The question here is at which pressure the mean nearest-neighbour distance of SrBi2O6 (P-31m) reaches 2.1481 Å, within 0.0030 Å. Calculations with MACE-MPA-0 in MACE are used to answer it. Calculations are available only at the following settings: 0, 3, 6, 9 and 12 GPa.

The search opens with a run at 0 GPa, which gives 2.2015 Å. The value so far is too high. Since pressure usually brings the atoms closer together, the next setting to try is 6 GPa, which gives 2.1685 Å. From a linear estimate based on the last two runs, the target should be reached near 9.7 GPa. The closest setting we can use is 9 GPa, and it yields 2.1564 Å. The last two runs, joined by a straight line, suggest about 11.1 GPa. We therefore try 12 GPa, the nearest available setting, which gives 2.1463 Å. With that, the target is met within the tolerance, and the search ends.